### Dependence of the electron affinity of CdTe (wurtzite) on the thickness of a film with (10-10) faces and search for a target value

The thickness of a film with (10-10) faces at which the electron affinity of CdTe (wurtzite) reaches 4.04 eV, within 0.03 eV, is determined from calculations with PBEsol in Quantum ESPRESSO. The settings accessible to the calculations are restricted to 4, 7.9, 11.9 and 15.8 Å.

The first calculation, at 4 Å, gives 3.59 eV. Since the value at the extreme setting used first was too low, the search was continued on the only remaining side, with 7.9 Å. A value of 3.92 eV was obtained. Since the last step was in the right direction but insufficient, the setting is moved on to 15.8 Å, giving 4.15 eV. With the target between the values obtained at 7.9 Å and 15.8 Å, the next run is placed at 11.9 Å and gives 4.05 eV. This is within the tolerance of the target, 4.04 eV, and the search was ended after four runs.